Search over pressure for a chosen mean nearest-neighbour distance in Y2TaNbO8 (P2)

At which pressure does the mean nearest-neighbour distance of Y2TaNbO8 (P2) come to 1.949 Å, within 0.001 Å? Calculations with PET-OMAD-S in UPET 0.3.1 are used to answer this. Calculations are available only at the following settings: 0, 4, 8 and 12 GPa.

At 4 GPa, the first run yields 1.963 Å. Because pressure usually brings the atoms closer together, a value that is too high points the search towards 8 GPa, where the result is 1.956 Å. A linear estimate based on the last two runs gives about 12.0 GPa. Taking the nearest available setting, 12 GPa, the result is 1.949 Å. That is close enough to 1.949 Å, and no further runs are made. In total three runs were needed.